## Adjustment of pressure for a prescribed product of resistivity and mean free path of LaC2 (I4/mmm)

Calculations with PBEsol in the unnamed plane-wave code were used to determine the pressure at which the product of resistivity and mean free path of LaC2 (I4/mmm) reaches 11.914 ×10⁻¹⁶ Ω m², within 0.040 ×10⁻¹⁶ Ω m². No settings other than 0, 4, 8 and 12 GPa were considered in the calculations.

The value obtained in the first run, at 12 GPa, is 11.337 ×10⁻¹⁶ Ω m². The extreme setting used first gave too low a value. Consequently, only the settings on one side were left to be tried, and the run with 4 GPa followed, yielding 11.923 ×10⁻¹⁶ Ω m². The deviation from the target is within the tolerance. The search was therefore closed. Interpolation between the runs places the exact value of 11.914 ×10⁻¹⁶ Ω m² at about 4.12 GPa.